Sought: the thickness of a film with (100) faces at which Hf3Ge2 (P4/mbm) has a density of states near the Fermi level of 1.067 states/eV per atom, within 0.030 states/eV per atom. Calculations with PBE in CP2K. Structures were relaxed beforehand with PBEsol. The available settings are limited to 3.5, 7.1, 10.6 and 14.2 Å.

First run at 10.6 Å gives 0.808 states/eV per atom. Too low, direction unknown from one run. Second run at 7.1 Å gives 1.052 states/eV per atom. That matches 1.067 states/eV per atom within tolerance, and the search stops here, after two runs.